### Candidates among crystals of space group I-4 for a chosen Debye temperature

The aim is to find which of 13 crystals of space group I-4 has a Debye temperature of 243 K, to within 20 K. The Debye temperature is calculated for one candidate at a time with PET-OMAD-S+D3(BJ) in UPET.

The table below gives the known mean atomic mass of every candidate.

\begin{tabular}{lr}
\hline
candidate & mean atomic mass (u) \\
\hline
CaMgPb2P4 & 75.3 \\
AlCuSi2N4 & 25.3 \\
GaAg2BTe4 & 100.8 \\
Si5GeC4 & 26.1 \\
LiAlSi2N4 & 18.3 \\
CaMgAlAgS4 & 40.9 \\
AlAgSi2N4 & 30.9 \\
SiGe5N8 & 35.9 \\
InPS4 & 45.7 \\
NaAlSi2N4 & 20.3 \\
Mg2SiSnN4 & 31.4 \\
Al5AsP4 & 33.4 \\
BiPS4 & 61.4 \\
\hline
\end{tabular}

For crystals of space group I-4, previous results suggest that the Debye temperature is mostly lower when the mean atomic mass is higher, and the candidates are chosen with this in mind. The search starts with Si5GeC4, which gives 768 K. Since this lies above the target, the next candidate is CaMgPb2P4, with a higher mean atomic mass of 75.3 u. It gives 160 K. Drawing a straight line through the two latest results gives a mean atomic mass of about 68.6 u. BiPS4, with 61.4 u, is the nearest of those remaining and gives 232 K. That matches the target of 243 K, and the search stops after three runs.